Among 12 crystals that contain manganese, we search for one with a density of 8.7 g/cm³ within 0.2 g/cm³, calculating each candidate separately with PET-OMat-S in UPET 0.3.1. For every candidate, the mean atomic mass is known in advance:

| candidate | structure | mean atomic mass (u) |
|---|---|---|
| MnAuSn | half-Heusler | 123.5 |
| MnS2 | Pa-3 | 39.7 |
| MnFe14Co | Cmmm | 56.0 |
| HfMnGa2 | Cmmm | 93.2 |
| Sr2ZrMnO6 | P4/mmm | 41.7 |
| YbMn2Sb2 | P-3m1 | 105.3 |
| Mn2CoCuSn2 | P-6m2 | 78.3 |
| Ta3Mn3Al2 | R3m | 95.2 |
| Mn2CoAgSb2 | R3m | 86.7 |
| Mn2ReSn | Heusler | 103.7 |
| Mn3CuAu2Sn2 | Amm2 | 107.5 |
| MnAlNiSi | F-43m | 42.2 |

Here we rely on earlier results for crystals that contain manganese, in which a higher mean atomic mass mostly goes together with a higher density. The first candidate is Mn2CoAgSb2, whose density comes out as 7.5 g/cm³. Too low, then. Next is Mn2ReSn, whose mean atomic mass of 103.7 u is higher, and it yields 12.3 g/cm³. Drawing a straight line through the last two points suggests a mean atomic mass of roughly 91.0 u. We take HfMnGa2, with 93.2 u, and obtain 9.5 g/cm³. Taken together, the results so far and the rule that guided the search place the wanted crystal at a mean atomic mass between 86.7 u and 93.2 u. None of the untried candidates falls in that interval, so the search ends here without a match. The closest result was that of HfMnGa2, at 9.5 g/cm³.